Target: density of NbMoN2 (P-3m1) at 8.623 g/cm³ ± 0.030 g/cm³. Variable: biaxial strain in the (0001) plane. Method PBEsol, program GPAW 26.7.0. Runs are available only at -2, -1, 0, +1 and +2 %.

Initial setting 0 %, result 8.882 g/cm³. Because stretching a crystal usually lowers its density, a value that is too high calls for a step toward +1 %. Run at +1 %: 8.748 g/cm³. A line through the last two results gives about +1.9 %. Nearest setting is +2 %, result 8.617 g/cm³. The result is close enough to 8.623 g/cm³. Search ends.